The aim was a minimum direct gap of 2.55 eV for AlCuO2 (R-3m), with a tolerance of 0.01 eV, reached by varying the biaxial strain in the (0001) plane. All runs were done in VASP at the PBEsol level. Runs were available for -1.6, -0.8, 0, +0.8 and +1.6 %, and only for these.

The search began at +1.6 %, which gave 2.62 eV.

The first run used a setting at one end of the range and gave a value that was too high. The search therefore moved to the only side left and tried 0 %, which gave 2.57 eV.

Taking a straight line through the previous two runs, the target lay at about -0.64 %. -0.8 % was the nearest setting available and gave 2.55 eV.

The search ended here, since the result was within the tolerance.